# Looking through films that contain silicon for the right density of states near the Fermi level

In this example we search 8 films that contain silicon for one with a density of states near the Fermi level of 0.58 states/eV per atom, within 0.03 states/eV per atom. Each candidate's density of states near the Fermi level is calculated in turn with PBE in SIESTA. Before we begin, it helps to look at the mean nearest-neighbour distance of each candidate, known from earlier calculations.

\begin{tabular}{lrrr}
\hline
candidate & crystal structure & film & mean nearest-neighbour distance (Å) \\
\hline
Ni2Pd2Si3Sn(010) & – & 11 Å, Sn at the surface & 2.403 \\
BaY2Si3(100) & – & 8 Å, Y at the surface & 2.794 \\
CaAlSi(11-20) & P-6m2 & 4.2 Å & 2.667 \\
TiSi(010) & – & 8 Å, Ti at the surface & 2.623 \\
NiSi(010) & Pnma & 8.5 Å & 2.281 \\
PdPtSi2(100) & Pmn2\_1 & 3.6 Å & 2.453 \\
CoNiSi4(100) & C2/m & 12.3 Å & 2.313 \\
Al3Ru5Si2(110) & – & 11 Å, Si at the surface & 2.545 \\
\hline
\end{tabular}

A helpful pattern from earlier results on films that contain silicon is that a larger mean nearest-neighbour distance usually comes with a higher density of states near the Fermi level. We follow it when choosing. First, BaY2Si3(100): the calculation gives 1.09 states/eV per atom. We are above the target, so we go to Al3Ru5Si2(110), whose mean nearest-neighbour distance is smaller at 2.545 Å. This gives 0.76 states/eV per atom. A linear estimate from the last two results suggests a mean nearest-neighbour distance of about 2.409 Å. Among those left, Ni2Pd2Si3Sn(010) is nearest at 2.403 Å. Its result is 0.42 states/eV per atom. Fitting a straight line to the last two results, we expect the target near a mean nearest-neighbour distance of 2.470 Å. We try PdPtSi2(100), the nearest remaining candidate at 2.453 Å, and get 0.65 states/eV per atom. Let us take stock after four runs. The results and the rule we followed both point to mean nearest-neighbour distance between 2.403 Å and 2.453 Å for the crystal we are looking for. Unfortunately, no untried candidate lies in that window, and so we stop. For the record, PdPtSi2(100) came closest, with 0.65 states/eV per atom.